Calculations with PBEsol in VASP 6.6.1 are used to find, among 14 crystals that contain fluorine, one whose effective hole mass equals 2.7 mₑ within 0.1 mₑ. One candidate is calculated at a time.

Each candidate's band gap has already been calculated. The values are given in the table below.

\begin{tabular}{lr}
\hline
candidate & band gap (eV) \\
\hline
K9Te3HF2 (P-3m1) & 2.8 \\
Na2YTe2F (Cmmm) & 0.8 \\
CaCdF4 (P4/mmm) & 4.1 \\
MnIn2F4 (I4/mmm) & 0.3 \\
BaSrI2F2 (R-3m) & 2.1 \\
Hg3PbF8 (Pm-3m) & 1.6 \\
MgHgHF3 (Cmcm) & 2.8 \\
SrF2 (Pnma) & 7.1 \\
CsBiF4 (R-3m) & 4.6 \\
TlHClF (Ima2) & 2.7 \\
Al2GaF9 (P4/mmm) & 5.0 \\
CdF2 (fluorite) & 2.9 \\
Cs2Cd2Br3F3 (R-3m) & 0.7 \\
BaCuTeF (P4/nmm) & 0.9 \\
\hline
\end{tabular}

The search draws on a tendency seen in earlier results for crystals that contain fluorine, where those with a larger band gap mostly also have a larger effective hole mass. The search starts with BaSrI2F2, which gives 0.7 mₑ. This result is too low. A crystal with a larger band gap is therefore next. This is Al2GaF9, with a band gap of 5.0 eV. It gives 2.7 mₑ. The result is close enough to 2.7 mₑ, so this is the crystal that was looked for. The search took two runs.